Here is the search for a Debye temperature of 378 K, within 6 K, among 9 crystals that contain copper. The Debye temperature was calculated for one candidate at a time, with PET-OMat-S in UPET.

For guidance, the table below gives the known mean atomic mass of each candidate.

```
candidate           mean atomic mass (u)
CoCu2 (C2/m)                       62.01
CoNi4Cu2Pt (P3m1)                  76.98
CuAg2Sn (P3m1)                     99.50
Ti2Al2Cu (R3m)                     42.65
Al3Cu3Ru4 (C2/m)                   67.59
Ni3Cu (Cu3Au type)                 59.91
Fe2Co3Cu3 (P-4m2)                  59.89
Ni2Cu2Ir (I4/mmm)                  87.34
AlCu2Ir (R3m)                      86.57
```

Among crystals that contain copper, a higher mean atomic mass usually goes with a lower Debye temperature, at least in earlier results. That steered which candidates I picked. CuAg2Sn was calculated first and gave a Debye temperature of 133 K. Being below the target, this pointed towards a lower mean atomic mass, so I took Fe2Co3Cu3 next, with a mean atomic mass of 59.89 u, and got 417 K. A linear estimate from the last two points suggests a mean atomic mass of roughly 65.33 u. The closest remaining candidate is Al3Cu3Ru4 at 67.59 u, which gave 402 K. Fitting a straight line to the last two results gives a mean atomic mass of 79.91 u or so for the target. Among the rest, CoNi4Cu2Pt is closest at 76.98 u, and its value came to 381 K. This crystal fits the target, so no further candidates needed checking.